**Dependence of the transverse strain of LaYCu2Sb4 (P4mm) on strain along [100] under uniaxial stress**

Calculations with r2SCAN in VASP 6.6.1 are used to find the strain along [100] under uniaxial stress at which the transverse strain of LaYCu2Sb4 (P4mm) is -0.831 %, within 0.080 %. Runs can be performed at -2.4, -1.2, +1.2 and +2.4 % and at no other settings.

The search begins at -2.4 %, where the value is 0.837 %. The current value is too high. It is known that a crystal that is stretched in one direction usually shrinks across it. The search therefore moves to -1.2 %, which yields 0.417 %. The straight line through the two most recent results meets the target at roughly +2.4 %. At +2.4 %, the nearest setting that can be used, the calculation gives -0.841 %. The target, -0.831 %, is thus reached within the tolerance after three runs.